Using PBEsol+D3 in SIESTA, we search for the strain along [100] under uniaxial stress at which the minimum direct gap of Si2GeO6 (C222) equals 4.534 eV to within 0.004 eV. The only settings at which we can run the calculation are -2, -1, 0, +1 and +2 %.

The first run, at 0 %, gives 4.514 eV.

The value is below the target, but from one run alone we cannot tell in which direction to go. A second run at +1 % gives 4.532 eV.

That falls within the tolerance, so no further runs are needed, and the search is complete after two runs.